### Finding the strain along [110] under uniaxial stress that gives InSb (zinc blende) the wanted density

The task here is to find the strain along [110] under uniaxial stress at which InSb (zinc blende) has a density of 5.700 g/cm³, allowing 0.004 g/cm³ either way. The calculations use PBEsol in GPAW 26.7.0. I can only run the calculation at the following settings: 0, +1.2, +2.4 and +3.6 %.

A run at 0 % comes first, and it yields 5.730 g/cm³. My result is too high at this point. Since stretching a crystal usually lowers its density, the next setting should be +1.2 %. It gives 5.702 g/cm³. That meets the tolerance, and the search is complete.